Search over biaxial strain in the (001) plane for a target volume per atom of AlTlH4 (I4/mcm)

The task is to find the biaxial strain in the (001) plane at which AlTlH4 (I4/mcm) has a volume per atom of 12.118 Å³, within 0.040 Å³. The calculations use PW91 in GPAW. The available settings are limited to 0, +1.5, +3 and +4.5 %.

The search starts at 0 %. The result is 11.994 Å³. So far the value is too low. It is known that stretching a crystal usually gives it more volume. This points to +3 % as the next setting. The result is 12.422 Å³. A straight line through the last two runs reaches the target near +0.9 %. The nearest available setting is +1.5 %, which gives 12.208 Å³. The settings 0 % and +1.5 % are neighbours. The target 12.118 Å³ lies between their results. Neither result is within the tolerance. The closest is +1.5 %, with 12.208 Å³. A straight line between the two results reaches 12.118 Å³ at about +0.9 %.